The search described below seeks the share of O replaced by N at which NbVO5 (Cc) has a maximum gap near the Fermi level of 0.859 eV, within 0.050 eV, with every run done with PBE+U in SIESTA 5.4.2. Each structure entered these calculations after a prior relaxation with PBEsol. Runs are available at 0, 3.33, 5 and 10 % and at no other settings, which means the setting in question can only be one of these.

At 3.33 %, the first value obtained is 1.006 eV. Being too high, this value calls for a second run to settle the direction, made at 0 % and giving 2.149 eV. Having gone the wrong way, the search continues on the other side, at 10 %, with a result of 0.647 eV.

With the target enclosed by the runs at 3.33 % and 10 %, the calculation is repeated at 5 %, in between, yielding 0.877 eV. This lies within the tolerance, so the search ends here after four runs. Interpolated between the runs, the setting for exactly 0.859 eV comes to about 5.39 %.